Volume per atom of Ti2SnPbO6 (P4mm) as a function of biaxial strain in the (110) plane

The runs below seek the biaxial strain in the (110) plane at which Ti2SnPbO6 (P4mm) has a volume per atom of 13.557 Å³, within 0.020 Å³. All of them were carried out with r2SCAN in VASP. Runs can be carried out at -1.5, -0.75, 0, +0.75 and +1.5 % and at no other settings.

The initial run is made at 0 % and gives 13.298 Å³. The value so far was too low, and since stretching a crystal usually gives it more volume, the search moved to +0.75 %, which gave 13.424 Å³.

A straight line through the last two runs reaches the target at about +1.54 %. The nearest available setting is +1.5 %, and the run there gives 13.548 Å³. This meets the target of 13.557 Å³ within the tolerance, and the search stopped after three runs in total.